At what biaxial strain in the (0001) plane does SiGe7Sn4 (P3m1) have an in-plane stress of −1.22 GPa, to within 0.20 GPa? I find out with calculations in GPAW 26.7.0, using LDA. Only the settings -1.6, -0.8, +0.8 and +1.6 % are open to calculation.

The run at +0.8 % comes first and gives 1.07 GPa. With the value too high at this point, I use the fact that more stretching needs more tensile stress. Accordingly I run −0.8 % next, which gives −1.12 GPa. The result falls inside the tolerance, and I stop the search at this point.